The candidates are 12 crystals that contain tellurium, and the target is a density of 11.5 g/cm³, within 0.2 g/cm³. Calculations with PBE in VASP 6.6.1 treat them one at a time.

The mean atomic mass of each candidate is already known and listed below.

```
candidate,structure,mean atomic mass (u)
BeTe3,C2,97.95
Sn3Te,Im-3m,120.93
Hf4Te,P4/nmm,168.31
WTe3Cl2,P-6m2,106.26
Mg7Te,I4/mmm,37.22
Sn3Te2O,P6mm,104.55
TeO2,P4_12_12,53.20
MgBe2Te3,P3m1,70.85
P3Te,Cmm2,55.13
Mg3Te2O,P-62m,57.35
Cd2Te,P4/mmm,117.47
Cd3Te5,P-43m,121.90
```

The choice is guided by earlier results for crystals that contain tellurium: in these, a higher mean atomic mass mostly comes with a higher density.

For Sn3Te, the first candidate, the result is 6.6 g/cm³. A value that is too low calls for a higher mean atomic mass, so Hf4Te, whose mean atomic mass is 168.31 u, is calculated next, giving 11.6 g/cm³. With this result the crystal sought is found, and no further candidates are examined.